Finding a target strain normal to the plane for Zr2TiN3 (P2_1/m) by varying the biaxial strain in the (010) plane

At which biaxial strain in the (010) plane does the strain normal to the plane of Zr2TiN3 (P2_1/m) reach 1.08 %, within 0.20 %? We answer this with calculations using SevenNet-0 in SevenNet. Runs are available at -2, -1, +1 and +2 % and at no other settings.

The first run, at −2 %, gives 2.07 %. The result is too high, and a crystal that is stretched in a plane usually gets thinner across it. Following that, we choose −1 % for the next run and obtain 1.03 %. This is within the tolerance of the target, so the search ends here after two runs.